Search for a target density among crystals of three elements

Using PBEsol+D3(BJ) in GPAW 26.7.0, the density is calculated for candidates from a set of 13 crystals of three elements, one after another, until one reaches 5.93 g/cm³ within 0.20 g/cm³. Each candidate's mean atomic mass is known beforehand and appears in the following table.

| candidate | structure | mean atomic mass (u) |
|---|---|---|
| InCu2Au | F-43m | 109.72 |
| Al2SbAs | R3m | 62.66 |
| Hg4TeSe3 | P3m1 | 145.86 |
| In3AsP2 | P3m1 | 80.22 |
| GaSbP2 | P-4m2 | 63.36 |
| B4As3N | P-43m | 35.25 |
| CdSnTe2 | P4/mmm | 121.58 |
| Mg2TeSe | P-4m2 | 63.80 |
| GaInSb2 | P3m1 | 107.02 |
| In2AsP | R3m | 83.88 |
| GaAlP2 | R3m | 39.66 |
| Al3Bi2As | P3m1 | 95.64 |
| Zn3BeTe4 | P3m1 | 89.44 |

Earlier results for crystals of three elements show that those with a higher mean atomic mass mostly have a higher density. This guides the choice of candidates.

1. The search begins with Mg2TeSe, and the calculation gives 3.71 g/cm³.
2. Since the result is below the target, a crystal with a higher mean atomic mass is chosen next. This is Zn3BeTe4, whose mean atomic mass is 89.44 u, and its result is 5.85 g/cm³.

This is close enough to the target of 5.93 g/cm³, and the search among the crystals ends here.